**Finding the right biaxial strain in the (0001) plane for a target in-plane stress in MgGeN2 (P3m1)**

Using MACE-MPA-0 in MACE 0.3.16, I looked for the biaxial strain in the (0001) plane at which the in-plane stress of MgGeN2 (P3m1) equals −4.2 GPa to within 0.6 GPa. The settings available to me were limited to -2, -1, +1 and +2 %.

I started at −1 % and got −2.8 GPa.

So far the value was too high. It is well established that more stretching needs more tensile stress, so the next setting to try was −2 %, and it gave −5.9 GPa. So the target of −4.2 GPa cannot be hit with the settings on offer. It lies between the results for the neighbours −2 % and −1 %, neither within the tolerance. The best of the two is −1 %, with −2.8 GPa. If the value changed in a straight line between them, it would reach the target at about −1.5 %.